We look for a crystal among 10 films that contain vanadium whose ionisation energy is 3.62 eV, to within 0.20 eV. Each candidate is calculated in turn with PBEsol, using Quantum ESPRESSO.

The table below gives the band gap of the candidates, as obtained in earlier calculations.

```
candidate      crystal structure                    film  band gap (eV)
LaYV2O8(100)               I-4m2                   3.6 Å          3.340
VTl2CS(11-20)              P-6m2                   3.5 Å          0.309
VCrO4(110)                  Cmcm                   4.6 Å          0.321
NaVO3(001)                  C2/c                   5.5 Å          3.264
Na3VO4(100)                I-42m                  12.5 Å          2.496
MgV2O6(110)                 C2/m                   9.8 Å          2.464
V2O5(010)                      –  12 Å, O at the surface          1.220
LiVF4(110)                I4_1/a                   6.9 Å          0.726
Li2VAlO4(100)               Pmmn                   4.0 Å          0.520
VAlC2(11-20)              P6_3mc                   6.6 Å          0.514
```

Since earlier results for films that contain vanadium show that a larger band gap mostly goes with a higher ionisation energy, the band gap serves as a guide in this search.

A first calculation, for LaYV2O8(100), yields 6.89 eV.

That is above the target, so we choose LiVF4(110), whose band gap of 0.726 eV is smaller. It gives 4.68 eV.

To bring the value down, we go to a smaller band gap. The candidate VTl2CS(11-20), at 0.309 eV, gives 3.61 eV.

Since this is within the tolerance of the target, no further crystals need to be examined.